The aim here is to find the pressure at which the change in volume per atom of Si7Ge (Amm2) reaches -3.14 %, within 0.20 %. The calculations use PBEsol in VASP 6.6.1. The settings available for the runs were 1.5, 3, 4.5 and 6 GPa, and no others.

Starting with 4.5 GPa, we get -4.40 %. Since the value is too low and one run leaves the direction open, we add a run at 3 GPa, giving -3.04 %. Since the result now agrees with the target within the tolerance, no further runs are needed. If we interpolate between the runs, a value of exactly -3.14 % would lie near 3.11 GPa.